Candidates: 13 crystals that contain niobium. Target maximum zone-centre phonon frequency without LO shift 769 cm⁻¹ ± 20 cm⁻¹. One calculation per candidate, MACE-MPA-0+D3(BJ), MACE. Known values of volume per atom from previous calculations, per candidate:

| candidate | structure | volume per atom (Å³) |
|---|---|---|
| ScNbSi2O8 | I-4m2 | 10.7 |
| Sr3Nb2CdO9 | P-3m1 | 14.3 |
| TaNbAl2O8 | P2 | 10.2 |
| TaNbSb2O10 | Pm | 14.1 |
| NbCuS3 | R3c | 17.8 |
| Li3NbTe3Se | R3m | 31.6 |
| KBaTiNbO6 | F-43m | 13.0 |
| LaNbPb2O6 | Amm2 | 17.8 |
| Li2NbVO6 | R-3 | 10.1 |
| TaNbAg2O6 | R-3 | 12.3 |
| Na2NbAsO6 | R32 | 14.0 |
| NbAuSe2O7 | Cmcm | 14.3 |
| Nb2ZnCdO7 | C2 | 14.6 |

Among crystals that contain niobium, those with a larger volume per atom have mostly had a lower maximum zone-centre phonon frequency without LO shift in earlier results, so the search uses volume per atom as a guide.

Began with KBaTiNbO6, which gives 816 cm⁻¹.

Above target, so larger volume per atom next: Nb2ZnCdO7, volume per atom 14.6 Å³, gives 782 cm⁻¹.

This crystal fits. No further candidates checked.